Among 13 crystals that contain zirconium, which one reaches a formation energy of -1.300 eV/atom within 0.100 eV/atom? PBEsol calculations in VASP test one candidate at a time.

The table gives the mean nearest-neighbour distance of the candidates, known from earlier calculations.

```
candidate              mean nearest-neighbour distance (Å)
BaSrZrVO6 (F-43m)                                   2.1233
Zr3HfTi2N6 (P-3m1)                                  2.1946
ZrGe2SnO6 (R3m)                                     2.0014
ZrHfSi2 (Pmmm)                                      2.7209
Sr2ZrSnO6 (Fm-3m)                                   2.2124
Zr2HfNbO8 (Pmm2)                                    2.0621
Zr4AlSiN2 (P-6m2)                                   2.4078
ZrAg2PbS4 (C2/m)                                    2.6272
Zr4Cr3N7 (C2/m)                                     2.1187
ZrAlMoN3 (I4mm)                                     2.0625
ZrHf2GeO8 (P-4m2)                                   2.0037
Zr4BS2N (P-3m1)                                     2.4076
ZrCoBi (half-Heusler)                               2.6587
```

Among crystals that contain zirconium, a larger mean nearest-neighbour distance has mostly gone with a higher formation energy in earlier results, and the search uses this as a guide.

Starting with ZrCoBi, the result is -0.502 eV/atom.

Since the value lies above the target, Zr4AlSiN2 is chosen next for its smaller mean nearest-neighbour distance of 2.4078 Å. It yields -1.270 eV/atom.

This is the crystal that was looked for, and the search stops here.